One candidate at a time, PBE+D3(BJ) runs in VASP look for a crystal among 11 crystals that contain tungsten with a formation energy of −0.867 eV/atom, within 0.020 eV/atom. The volume per atom of every candidate is known from earlier calculations and listed below.

| candidate | structure | volume per atom (Å³) |
|---|---|---|
| NbWN2Cl2 | Cm | 15.08 |
| ReWTe3Se | P3m1 | 22.71 |
| NbWS4 | P-3m1 | 17.99 |
| ZrTaW2Se5S3 | Pm | 20.28 |
| W4SeS7 | Pm | 17.73 |
| Ti2W2Se7S | Pm | 20.12 |
| NbW3Se8 | Imm2 | 20.11 |
| VW3Te4S4 | P3m1 | 20.29 |
| NbWTeS3 | Pmm2 | 19.67 |
| WMo3Se2S6 | P3m1 | 17.88 |
| W2Mo2TeS7 | P3m1 | 18.09 |

For crystals that contain tungsten, earlier results suggest that the formation energy is mostly higher where the volume per atom is larger, so the choice follows the volume per atom.

The search starts with W4SeS7, which gives −0.896 eV/atom.

To go up, the next choice is WMo3Se2S6, whose volume per atom of 17.88 Å³ is larger. It gives −0.904 eV/atom.

WMo3Se2S6 breaks the rule of thumb and moves away from the target. Since volume per atom is not all that counts, the search goes on. Since the result falls short of the target, the next candidate is chosen with a larger volume per atom. This is W2Mo2TeS7, with a volume per atom of 18.09 Å³, and its calculation yields −0.855 eV/atom.

That matches the target of −0.867 eV/atom, so this is the crystal sought, found after three runs.